## Search among crystals that contain silver for a set density of states near the Fermi level

Question: which of 16 crystals that contain silver has a density of states near the Fermi level of 0.162 states/eV per atom, within 0.030 states/eV per atom? The density of states near the Fermi level is calculated for one candidate at a time, with PBE+D3(BJ) in CP2K. From previous calculations, the volume per atom of each candidate is listed below.

| candidate | structure | volume per atom (Å³) |
|---|---|---|
| LiAg2 | P6/mmm | 17.00 |
| CaAg | Cmcm | 26.01 |
| Ag4AsF | R-3m | 17.17 |
| Ag2AuSn3 | Cmmm | 21.67 |
| AgF2 | fluorite | 13.26 |
| CuAg5Sb2 | Pm | 18.32 |
| Al3Ag | C2/m | 16.10 |
| AgTe | zinc blende | 30.88 |
| ZnAgN | P6_3/mmc | 13.46 |
| Ag2HgBi | F-43m | 22.09 |
| CuAgAu2Sn2 | Immm | 19.22 |
| Ag2AuSn3 | Fmm2 | 21.75 |
| LiAlAg2 | Heusler | 15.01 |
| Al5Cu4Ag | C2/m | 14.36 |
| Ag2HgSi | F-43m | 18.05 |
| Sr2Ag2PbAs | P-6m2 | 27.52 |

For crystals that contain silver, earlier results link a larger volume per atom with a higher density of states near the Fermi level in most cases. Candidates are picked with this in mind.

First candidate: CuAg5Sb2, with a density of states near the Fermi level of 0.244 states/eV per atom.

The result is above target. Next comes Ag4AsF, whose volume per atom is smaller at 17.17 Å³, and it gives 0.182 states/eV per atom.

This is the crystal that was looked for, so the search stops here.